## Tuning the mean nearest-neighbour distance of NbC (rock salt) through the biaxial strain in the (111) plane

Using GPAW with r2SCAN, runs at several settings were made to find the biaxial strain in the (111) plane at which the mean nearest-neighbour distance of NbC (rock salt) is 2.212 Å, within 0.002 Å. Only the settings -4.5, -3, -1.5 and 0 % were available for the runs.

Starting at 0 %, the calculation returns 2.239 Å. Physics gives a clear hint here: stretching a crystal usually moves its atoms apart. With the value too high, the next setting to try was -3 %, and it produced 2.211 Å. Since this result lies within the tolerance, the search was complete after two runs. If one interpolates between the runs, the value of exactly 2.212 Å would lie at about -2.89 %.